Suppose we need the Fermi velocity of HfTiN2 (P-6m2) to be 2.812 ×10⁵ m/s, within 0.004 ×10⁵ m/s. Calculations with PBEsol in VASP 6.6.1 tell us which biaxial strain in the (10-10) plane achieves this. Calculations are available only at the following settings: -3, -2, -1 and 0 %.

We begin at 0 % and obtain 2.898 ×10⁵ m/s. Starting at the limit of the range, the first run gave too high a value. The remaining settings all lie on one side of it. Of these, -1 % comes next. Its run gives 2.874 ×10⁵ m/s.

The last two runs, joined by a straight line, suggest about -3.6 %. We therefore try -3 %, the nearest available setting, which gives 2.810 ×10⁵ m/s. This is close enough to 2.812 ×10⁵ m/s to end the search, which took three runs in total.

To summarise the procedure, the runs are set out below in the order in which they were carried out.

| strain (%) | mean Fermi velocity (×10⁵ m/s) |
|---|---|
| 0 | 2.898 |
| -1 | 2.874 |
| -3 | 2.810 |